To find which of 8 crystals that contain potassium has a band gap of 1.536 eV within 0.060 eV, candidates are calculated one at a time with PBE+D3(BJ) in GPAW. The calculations start from structures that had already been relaxed with PBEsol. The table below gives the mean atomic mass of every candidate, which is known in advance.

| candidate | structure | mean atomic mass (u) |
|---|---|---|
| KNaHgTe2 | P-4m2 | 103.6 |
| K2SI3Br3 | R3m | 81.2 |
| KAuO | P6_3/mmc | 84.0 |
| KTl2AsO4 | I-42m | 73.3 |
| CsKSI3Br3 | R3m | 91.6 |
| KAuO2 | Cmcm | 67.0 |
| RbKCl2 | R-3m | 48.9 |
| K2Na2I2O | I4/mmm | 56.3 |

Among crystals that contain potassium, a higher mean atomic mass has mostly gone with a smaller band gap in earlier results, and the search uses this as a guide.

The first candidate is KTl2AsO4, with a band gap of 0.557 eV. To bring the value up, a crystal with a lower mean atomic mass is chosen: KAuO2, at 67.0 u. It gives 1.553 eV. Since the value is within the tolerance, this crystal is the answer, and no further crystals need to be checked.